Of 10 crystals that contain aluminium, we looked for one with a minimum direct gap of 1.470 eV to within 0.100 eV, calculating the minimum direct gap with SCAN in GPAW for one candidate at a time. Structural relaxation had been done separately, with PBE.

Below is the mean atomic mass of each candidate, which was known before the search.

```
candidate	mean atomic mass (u)
GaAlAs2 (P-4m2)	61.64
AlGaInN3 (Cm)	42.26
AlN (P6_3/mmc)	20.49
Al3As2P (I-4m2)	43.63
ScAl2GaO6 (R3)	26.46
Sc2AlN3 (P-3m1)	26.49
AlGa2As2P (Imm2)	57.87
Al3InB2N6 (P3m1)	25.12
AlGa2As3 (P3m1)	65.20
YAlInN3 (Cm)	45.45
```

In earlier results for crystals that contain aluminium, the minimum direct gap was mostly smaller when the mean atomic mass was higher. The candidates were chosen with this in mind. We started with AlGa2As3, which gave 0.778 eV. The value fell short of the target, so we moved to a lower mean atomic mass and took AlGa2As2P (57.87 u), which gave 1.303 eV. Since the result was too low, we chose YAlInN3, with a lower mean atomic mass of 45.45 u. It gave 1.577 eV. The search ended without a match. Going by the results so far and the rule that guided the search, the wanted crystal should have had a mean atomic mass between 45.45 u and 57.87 u, but none of the untried candidates fell in that range. The closest result was that of YAlInN3, at 1.577 eV.